Calculations with PET-MAD-S 1.6 in UPET 0.3.1 are used to determine the strain along [11-20] under uniaxial stress at which Sc2GaN3 (P-3m1) reaches a volume per atom of 10.589 Å³, allowing a deviation of 0.006 Å³. Calculations are available only at -2.4, -1.6, -0.8 and 0 %, so the answer can be given only in terms of these settings.

The search begins at 0 %, where the calculation yields 10.634 Å³. The present value is too high. Given that stretching a crystal usually gives it more volume, the appropriate step is towards -0.8 %, and the run at that setting returned 10.591 Å³. With this value inside the tolerance, the search is complete, having taken two runs in total.